At what biaxial strain in the (111) plane does the density of PbSe (rock salt) reach 8.439 g/cm³, to within 0.008 g/cm³? We answer this with PBEsol calculations in VASP. Since calculations could be done at -1, -0.5, 0, +0.5 and +1 % only, the question must be answered among these values.

We begin at 0 % and obtain 8.363 g/cm³. With the value too low, the relevant fact is that stretching a crystal usually lowers its density. Accordingly the next run uses −0.5 %, giving 8.401 g/cm³. Fitting a straight line to the last two runs puts the target at about −1.00 %. We take −1 %, as close as we can get, and find 8.441 g/cm³. We have thus reached 8.439 g/cm³ within the tolerance, and the search finishes here.